The aim is to find, among 11 crystals of two elements, one with a density of 7.0 g/cm³, within 0.2 g/cm³. Candidates are calculated one after another with PET-OMAD-S in UPET 0.3.1. For each candidate, the mean atomic mass is already available:

```
candidate         mean atomic mass (u)
Ta2S5 (I4/mmm)                    74.6
NiS (P4_2/mmc)                    45.4
SiGe9 (I-4m2)                     68.2
Li2Cd5 (P4/mbm)                   82.3
Al3Ni (P-6m2)                     34.9
PdAs2 (Pa-3)                      85.4
AgIr (P4/mmm)                    150.0
MoO3 (ReO3 type)                  36.0
NbMo (Imm2)                       94.4
Si9Sn (I-4m2)                     37.1
HgS (P3_121)                     116.3
```

Earlier results for crystals of two elements show that those with a higher mean atomic mass mostly have a higher density. This guides the choice of the next candidate.

The search starts with Al3Ni, which gives 4.1 g/cm³. Since the value is too low, SiGe9 is chosen next for its higher mean atomic mass, 68.2 u. It gives 5.0 g/cm³. The last two results, on a straight line, point to a mean atomic mass of about 142.2 u. Among those left, AgIr is closest with 150.0 u. Its result is 16.4 g/cm³. A straight line through the last two results reaches the target at a mean atomic mass near 82.6 u. Next is Li2Cd5, closest at 82.3 u, which gives 6.9 g/cm³. The result meets the target value 7.0 g/cm³. This crystal is the one sought, found after four runs.